Here is the search for a defect formation energy of 4.56 eV, within 0.30 eV, among 11 point defects in crystals that contain nitrogen. Each candidate was calculated in turn with PET-OMat-S+D3(BJ) in UPET 0.3.1.

I have listed the outward shift of the neighbours for every candidate below, as known from earlier calculations.

| candidate | crystal structure | defect | mean outward shift of neighbours (Å) |
|---|---|---|---|
| YScAlN3 | P3m1 | N vacancy (next to 3 Sc and 3 Y), cell of 23 atoms | 0.0 |
| Al3NO3 | R-3m | N vacancy, cell of 55 atoms | 0.0 |
| GaIn2N3 | P3m1 | Ga vacancy (site 1 of 2), cell of 35 atoms | 0.5 |
| YSc4N5 | C2/m | Sc vacancy (site 2 of 2), cell of 29 atoms | 0.2 |
| Al2InN3 | Cm | N vacancy (site 3 of 6), cell of 35 atoms | 0.0 |
| GaN | zinc blende | N vacancy, cell of 31 atoms | 0.0 |
| AlGaInN3 | P3m1 | In-on-Ga antisite, −1.5% biaxial strain in the (0001) plane, cell of 24 atoms | 0.1 |
| Al3Ga2InN6 | Cm | Al vacancy (site 1 of 3), cell of 35 atoms | 0.2 |
| AlGa3In4N8 | P-4 | N vacancy (next to 1 Al, 2 Ga and 1 In), cell of 31 atoms | 0.0 |
| SiGe5N8 | Cc | N vacancy (site 5 of 8), cell of 27 atoms | -0.1 |
| ZnSnN2 | R3m | N vacancy (next to 3 Sn and 1 Zn), cell of 27 atoms | -0.1 |

To choose, I relied on what earlier results show for point defects in crystals that contain nitrogen: where the outward shift of the neighbours is larger, the defect formation energy is mostly higher too.

I started with the Al vacancy in Al3Ga2InN6, which gave 9.59 eV.

To bring the value down, I chose the N vacancy in SiGe5N8, with a smaller outward shift of the neighbours of -0.1 Å, and it gave 3.47 eV.

To bring the value up, I chose the N vacancy in Al3NO3, with a larger outward shift of the neighbours of 0.0 Å, and it gave 4.60 eV.

Since this is within the tolerance, this crystal is the answer, found after three runs.